At which strain along [010] under uniaxial stress does the volume per atom of Al2Ga3InP6 (Pm) reach 21.82 Å³, within 0.01 Å³? I answered this with SevenNet-l3i5 calculations in SevenNet. The only settings available for runs are 0, +0.5, +1 and +1.5 %.

First run: 0 %, result 21.67 Å³. The result so far is too low. Since stretching a crystal usually gives it more volume, I moved to +1 %, which gives 21.77 Å³. A straight line through the last two runs reaches the target at about +1.50 %. The nearest setting available is +1.5 %, which gives 21.82 Å³. This meets the target of 21.82 Å³ within the tolerance, and I stopped after three runs.

For reference, I have collected all of these runs below in the order I ran them.

```
strain (%)  volume per atom (Å³)
0                          21.67
1                          21.77
1.5                        21.82
```